This section finds the biaxial strain in the (0001) plane at which KBrO3 (R3m) has a minimum direct gap of 5.80 eV, within 0.02 eV. The runs use GLLB-SC in GPAW. All structures had first been relaxed with r2SCAN. Runs are available only at 0, +1.2, +2.4 and +3.6 %.

A first run is made at 0 %. The result is 5.77 eV.

Too low a result at the end of the range leaves only one direction open. The first run gave such a result. The next run therefore uses +1.2 %. It yields 5.85 eV. The search ends without a match. 0 % and +1.2 % are adjacent settings, and their results bracket 5.80 eV. Neither is close enough. 0 % comes closest, at 5.77 eV. Between the two, a straight line crosses 5.80 eV at about +0.5 %.